### LaIr3Si2 (P6/mmm): finding the pressure that gives the wanted mean nearest-neighbour distance

This page records a search for the pressure that brings the mean nearest-neighbour distance of LaIr3Si2 (P6/mmm) to 2.5645 Å (tolerance 0.0020 Å), using r2SCAN in VASP 6.6.1. I have 0, 2.5, 5 and 7.5 GPa to choose from when setting up runs, and nothing in between.

First run: 7.5 GPa, result 2.5594 Å. The result so far is too low. Since pressure usually brings the atoms closer together, I moved to 2.5 GPa, which gives 2.5770 Å.

From a linear estimate over the last two runs, the target should be near 6.1 GPa. The nearest setting I can use is 5 GPa: 2.5680 Å. The two neighbouring settings 5 GPa and 7.5 GPa enclose the target of 2.5645 Å, but both results miss it by more than the tolerance. The best I have is 5 GPa, which gives 2.5680 Å. By linear interpolation, the target would sit at about 6.0 GPa.

Below is the full list of runs, in the same order as I carried them out.

| pressure (GPa) | mean nearest-neighbour distance (Å) |
|---|---|
| 7.5 | 2.5594 |
| 2.5 | 2.5770 |
| 5 | 2.5680 |